I looked for the biaxial strain in the (11-20) plane at which SiC (P6_3mc) has a minimum direct gap of 3.247 eV, allowing 0.009 eV either way, using PBE in GPAW 26.7.0. Please keep in mind that the runs are restricted to -1, 0, +1 and +2 %.

A first run at -1 % gave a value of 3.334 eV. With the extreme setting of the first run giving too high a result, every remaining candidate lay on a single side of it. Of these, 0 % was tried next, and the calculation returned 3.333 eV. The value moved toward the target without reaching it. Continuing in the same direction, the run at +1 % gave 3.243 eV. As this is within the tolerance, no further runs were needed. The search took three runs in total. Interpolating between the runs, exactly 3.247 eV would be reached at about +0.96 %.